The Young's modulus across crystals of space group P4/nmm that contain silicon and the search for a match

We searched 12 crystals of space group P4/nmm that contain silicon for a Young's modulus of 33 GPa (within 6 GPa). The Young's modulus of each candidate was computed in turn with PET-OMAD-S in UPET 0.3.1. We start from the formation energy values of the candidates, which earlier calculations have already provided.

| candidate | formation energy (eV/atom) |
|---|---|
| ZrSiS | -1.3510 |
| WSiAs | -0.1749 |
| CaMgSi | -0.4398 |
| MgAlSi | -0.0246 |
| HfSiSe | -1.0871 |
| SrMgSi | -0.4316 |
| MoSiAs | -0.3679 |
| BaMgSi | -0.4137 |
| HfAgSi2 | -0.3889 |
| NaInSi | 0.0518 |
| TiSiSe | -0.9691 |
| NbAgSi2 | -0.3138 |

Earlier work on crystals of space group P4/nmm that contain silicon shows that their formation energy and Young's modulus mostly move in opposite directions: a higher formation energy tends to mean a lower Young's modulus. This informs our choice. The first candidate is HfAgSi2, with a Young's modulus of 174 GPa. Being above the target, this calls for a candidate with a higher formation energy. NaInSi, at 0.0518 eV/atom, gives 36 GPa. This meets the target of 33 GPa within the tolerance, so the search ends with this crystal.